# Searching crystals of space group P-6m2 for a given density of states near the Fermi level

Target: a density of states near the Fermi level of 0.24 states/eV per atom, within 0.04 states/eV per atom. Candidates: 12 crystals of space group P-6m2. Method: PBE in SIESTA, one calculation at a time. We start from known values. Earlier calculations give the following mean nearest-neighbour distance for the candidates:

| candidate | mean nearest-neighbour distance (Å) |
|---|---|
| SrPbP | 3.082 |
| HfNbN2 | 2.238 |
| CoCu3 | 2.527 |
| TaNb2N3 | 2.235 |
| Sc6BiSb | 3.173 |
| TaWN2 | 2.217 |
| MgNi4Si | 2.363 |
| ZrTiN2 | 2.204 |
| AlSn3 | 3.133 |
| La2Co2I | 2.841 |
| Co2PI | 2.419 |
| Ni2CuPt | 2.558 |

Earlier data on crystals of space group P-6m2 help here. Those with a larger mean nearest-neighbour distance tend to have a higher density of states near the Fermi level. So the mean nearest-neighbour distance points to the next candidate. Start with TaNb2N3. Result: 0.09 states/eV per atom. The last result is too low. So a crystal with a larger mean nearest-neighbour distance is next: MgNi4Si, with 2.363 Å. It gives 0.64 states/eV per atom. A straight line through the last two results puts the target at a mean nearest-neighbour distance of about 2.270 Å. Of the candidates left, HfNbN2 comes nearest, at 2.238 Å. It gives 0.35 states/eV per atom. The search ends without a match. The results so far and the search rule place the wanted mean nearest-neighbour distance between 2.235 Å and 2.238 Å. No untried candidate has a mean nearest-neighbour distance in that range. The closest result was that of HfNbN2, at 0.35 states/eV per atom.